Setting the volume per atom of TaPb2BiO6 (P4/mmm) by pressure

At which pressure does the volume per atom of TaPb2BiO6 (P4/mmm) reach 15.46 Å³, within 0.08 Å³? Calculations with PBE in VASP 6.6.1 are used to find out. For this, the options are 0, 3, 6 and 12 GPa, with nothing outside that list.

We start at 3 GPa, which gives 15.28 Å³.

The value so far is too low. Since pressure lowers the volume per atom, the next run uses 0 GPa, which gives 15.67 Å³. No setting hits the target. 0 GPa and 3 GPa are neighbouring settings whose results bracket 15.46 Å³, but neither is within tolerance. The closer one is 3 GPa, at 15.28 Å³, and a straight line between the two results crosses 15.46 Å³ at about 1.6 GPa.